The task is to find, among 11 crystals of three elements, one whose mean nearest-neighbour distance is 2.47 Å within 0.03 Å. Calculations use rev-vdW-DF2 in VASP, one crystal at a time.

Each candidate's mean atomic mass is known beforehand, as listed below.

```
candidate  structure  mean atomic mass (u)
TiSnS4          C2/m                    49
CrSnTe3          R-3                   111
IrTe6Cl3        R-3c                   106
NiPS3           C2/m                    37
Ge3PbS4           Pm                    69
InNi2Au       P4/mmm                   107
BiSb3Se6          Cm                   105
SiSbS3           R-3                    49
InCu2Au       P4/mmm                   110
Zn7GeO8           Cm                    41
Y2MgS4        spinel                    47
```

Earlier results for crystals of three elements show that those with a higher mean atomic mass mostly have a larger mean nearest-neighbour distance. This guides the choice here.

First: InCu2Au, with a mean nearest-neighbour distance of 2.75 Å.

Too high, so next is BiSb3Se6, with its lower mean atomic mass (105 u). It comes out at 2.85 Å.

The result for BiSb3Se6 moved away from the target, against the rule of thumb. Mean atomic mass is not all that counts. The search goes on. Since the result is above the target, I moved to a lower mean atomic mass and took Ge3PbS4 (69 u), which gave 2.48 Å.

This crystal is the one looked for, found after three runs.